In this exercise, we look for the pressure at which CsVMo2O8 (P-3m1) has a maximum atomic spin moment of 1.180 μB, to within 0.005 μB. The calculations use PBEsol in Quantum ESPRESSO 7.5. In this exercise, calculations are limited to 0, 2, 4 and 8 GPa.

We start at 0 GPa and get 1.224 μB.

With 4 GPa, the next run gives 1.178 μB. This is the only direction left, because the first run used the last setting at one end of the range and its value was too high.

This is within the tolerance, so the search ends here.

By interpolation, the setting for exactly 1.180 μB is about 3.83 GPa.